Dependence of the density of Cr2B (I4/mcm) on share of B replaced by C

For Cr2B (I4/mcm), we seek the share of B replaced by C at which the density comes to 7.28 g/cm³ within 0.02 g/cm³, using PBEsol calculations in VASP 6.6.1. Calculations are available only at 0, 25, 50, 75 and 100 %, so the answer must be chosen from these settings.

A first calculation at 100 % yields 7.36 g/cm³. The value from the first run, made at a limiting setting, exceeds the target. The search therefore continues on the only side left, where 50 % gives 7.20 g/cm³.

A straight line through the last two runs reaches the target near 75 %. The nearest available setting, 75 %, gives 7.28 g/cm³. The target of 7.28 g/cm³ is thereby reached within the tolerance, after three runs in total.